The task is to find which of 12 crystals that contain magnesium has a formation energy of -0.8365 eV/atom, within 0.0900 eV/atom. For this, the formation energy of one candidate after another is calculated with r2SCAN, using the unnamed plane-wave code.

For all candidates, the mean atomic mass is known in advance. It is given in the table below.

```
candidate     structure  mean atomic mass (u)
Mg5Sn2O7           C2/m                 33.64
SrMg2AsP           P4mm                 48.43
MgZnHgTe3          P3m1                112.18
MgNi5Te6          P-31m                 90.28
MgHfTlAg          F-43m                128.76
MgSnO2           P2_1/m                 43.75
Mg6SeS5           P-62m                 32.09
Mg2Zn4Te3S3          Cm                 65.76
Y3Mg3Ag2Au         Amm2                 83.59
Mg4ZnHgSe2S4         Cm                 54.11
SrMgO2             Cmcm                 35.98
MgBe3Te2S2          R3m                 46.33
```

For crystals that contain magnesium, the mean atomic mass and the formation energy have mostly risen together in earlier results: a higher mean atomic mass went with a higher formation energy. The next candidate is chosen on this basis.

A value of 0.0447 eV/atom is obtained for MgHfTlAg, the first candidate. A lower mean atomic mass should bring the value down, so MgNi5Te6 is chosen, with 90.28 u. Its result is -0.1839 eV/atom. The value is too high. The next candidate is therefore Mg2Zn4Te3S3, whose mean atomic mass of 65.76 u is lower, and -0.8880 eV/atom is found for it. With this crystal the target is reached, so no further candidates need to be calculated.